# Determination of the pressure that sets the volume per atom of Li5BrCl4 (Immm)

For Li5BrCl4 (Immm), the pressure is varied until the volume per atom equals 13.924 Å³ within 0.200 Å³. Each run uses PET-OMAD-S in UPET. For this search, runs are limited to 0, 2.5, 5, 7.5 and 10 GPa.

The search starts at 0 GPa, which gives 17.005 Å³. 5 GPa is chosen next because the value so far is too high and pressure lowers the volume per atom. It gives 15.147 Å³. By a linear estimate through the last two points, the target lies at about 8.3 GPa. The next run uses 7.5 GPa and yields 14.484 Å³. The last two runs define a straight line that meets the target at about 9.6 GPa. At 10 GPa, the nearest setting available, the result is 13.998 Å³. With this result inside the tolerance of the target, the search is complete.